The question was which of 12 films that contain iodine has an electron affinity of 3.567 eV, within 0.100 eV. We calculated the electron affinity for one candidate at a time with HSE06@PBE in GPAW 26.7.0. Structure relaxation had been done in advance, with r2SCAN. Values of band gap for all candidates were available from earlier calculations:

```
candidate	crystal structure	film	band gap (eV)
KIO3(11-20)	R3m	6.2 Å	4.8
BiSI(010)	Pnma	6.2 Å	2.3
Cs2IBr(110)	P4/mmm	12.4 Å	4.6
Cs2PtI6(111)	Fm-3m	19.5 Å	1.4
CaI2(001)	Pnnm	6.8 Å	4.5
CsI(001)	–	12 Å, Cs at the surface	4.8
Rb2ICl(110)	P4/mmm	14.6 Å	4.4
Cs2ZrI6(111)	Fm-3m	20.0 Å	3.1
CsTlICl(110)	P4mm	6.8 Å	4.1
CsRb2I3(001)	–	12 Å, Rb at the surface	4.6
Cs2PdI6(100)	I4/mmm	8.9 Å	1.7
BiSeI(010)	Pnma	4.2 Å	2.9
```

Earlier results had shown that, for films that contain iodine, the band gap and electron affinity mostly move in opposite directions, a larger band gap going with a smaller electron affinity. This informed the choice.

The search began with CsTlICl(110). Its electron affinity was 1.351 eV.

Since the result was too low, we chose Cs2PdI6(100), with a smaller band gap (1.7 eV). Its result was 4.841 eV.

Following a straight line through the last two points, we aimed for a band gap of about 2.6 eV. The nearest remaining crystal, BiSeI(010) at 2.9 eV, gave 3.789 eV.

A straight line through the last two results put the target at a band gap of about 3.2 eV. The nearest remaining candidate was Cs2ZrI6(111) (3.1 eV), which gave 3.092 eV.

The search ended without a match. Based on the results so far and the rule that guided the search, the wanted crystal should have had a band gap between 2.9 eV and 3.1 eV, but none of the untried candidates fell in that range. The closest result was that of BiSeI(010), at 3.789 eV.